Tuning the in-plane stress of ZrTi3O8 (Cm) through the biaxial strain in the (010) plane

Using LAMMPS 22 Jul 2025 at the rigid-ion Morse level, I search for the biaxial strain in the (010) plane that brings the in-plane stress of ZrTi3O8 (Cm) to 5.1 GPa, with a tolerance of 1.0 GPa. The settings available to me were -3, -1.5, +1.5 and +3 %, and I have no results in between.

The initial run at −3 % gives a value of −13.0 GPa.

At this point my result was too low. It is known that more stretching needs more tensile stress, so the next setting I chose was −1.5 %, and it yielded −5.9 GPa.

Drawing a straight line through the two most recent results, I place the target at about +0.8 %. The calculation at +1.5 %, the closest setting available, yields 4.9 GPa.

This is close enough to 5.1 GPa to meet the tolerance, and I stopped there.